The question was which of these 12 indium-doped crystals has a substitution energy of 0.47 eV, give or take 0.05 eV. I ran the candidates one by one with r2SCAN in VASP. Below is what earlier calculations give for the change in volume per atom of each candidate.

```
candidate   crystal structure                      defect  change in volume (%)
Zn2Cd3HgS6                 Cm  In-doped, cell of 36 atoms                  1.00
Al                     I4/mmm  In-doped, cell of 36 atoms                  1.73
Hf2SnC               P6_3/mmc  In-doped, cell of 32 atoms                  0.12
NiSi                    P2_13  In-doped, cell of 32 atoms                  2.53
Li2Mg2BiAs              P-4m2  In-doped, cell of 24 atoms                  2.10
TiAl                   P4/mmm  In-doped, cell of 32 atoms                  1.10
TiSn3SeS7                  Cm  In-doped, cell of 24 atoms                 -0.08
MgZn2O3                    R3  In-doped, cell of 24 atoms                  3.62
SnGeSiC                P6_3mc  In-doped, cell of 32 atoms                  1.58
AlGa2As3               P6_3mc  In-doped, cell of 36 atoms                  1.26
NaSnN                  P6_3mc  In-doped, cell of 24 atoms                  0.83
Ge3Sn                  P6_3mc  In-doped, cell of 32 atoms                  1.14
```

I chose by change in volume per atom. In earlier results for indium-doped crystals, crystals with a larger change in volume per atom mostly have a higher substitution energy.

I started with In-doped Li2Mg2BiAs, which gave 1.55 eV.

That is too high, so I picked a crystal with a smaller change in volume per atom: In-doped TiSn3SeS7, at -0.08 %. It gave 0.42 eV.

This one fits, so I stopped here.